**Searching crystals that contain indium for a target minimum direct gap**

Among 15 crystals that contain indium, we seek one whose minimum direct gap is 3.24 eV, within 0.10 eV. Calculations with r2SCAN in VASP 6.6.1 check the candidates one at a time. These calculations start from structures that were already relaxed with PBEsol. We already know the mean atomic mass of all candidates. Here it is.

| candidate | structure | mean atomic mass (u) |
|---|---|---|
| In2PBr | Pmn2_1 | 85.13 |
| ScAl2InO6 | P2_1/c | 30.97 |
| AlIn2BN4 | Cm | 40.43 |
| InAlN2 | I-42d | 42.45 |
| Ga4InAsP4 | R3m | 59.25 |
| InSbSe3 | Cc | 94.70 |
| ScIn3O6 | R3 | 48.54 |
| Ga4InAs5 | R3m | 76.83 |
| ScInO3 | R3c | 41.55 |
| In4Se3 | Pnnm | 99.46 |
| NbInPb2O6 | P4/mmm | 71.81 |
| AlGaInAs3 | P3m1 | 72.72 |
| LiIn2AgTe4 | I-4 | 106.86 |
| In5AgTe8 | C2 | 121.63 |
| Al5InP6 | Cm | 36.30 |

Earlier results give a useful hint, at least for crystals that contain indium. The mean atomic masses and minimum direct gaps mostly move in opposite directions. So a candidate with a higher mean atomic mass likely has a smaller minimum direct gap.

We start with AlIn2BN4. The result is 1.03 eV. To bring the value up, we need a lower mean atomic mass. ScAl2InO6 has 30.97 u and gives 3.28 eV. This is the crystal the search was looking for.